The share of In replaced by Al is varied until the lattice parameter c of InSe (R3m) comes to 8.469 Å, within 0.010 Å. The runs use rev-vdW-DF2 in Quantum ESPRESSO. A run can be set up at 0, 25, 50, 75 and 100 %, but not at any other setting.

Starting at 0 %, the calculation gives 8.686 Å. The result of the first run, taken at an end of the available settings, is too high. This leaves the settings on one side only. With 50 %, the calculation gives 8.623 Å.

The direction was right, but the step was too short. Going further to 100 % gives 8.465 Å. This result is close enough to the target, so no further run is needed. Between the runs, the value would be exactly 8.469 Å at about 98.7 %, by interpolation.